At which pressure does the volume per atom of Li (bcc) come to 18.01 Å³, within 0.20 Å³? The question is addressed by calculations with r2SCAN+D4, carried out in VASP. Runs can be carried out at 0, 1, 2 and 4 GPa, and at no other settings.

The first run, at 0 GPa, gives 20.96 Å³.
Given that pressure lowers the volume per atom, and that the present value is too high, the setting 2 GPa follows. Its result is 17.89 Å³.
Since the target of 18.01 Å³ is met within the tolerance, the search stops here.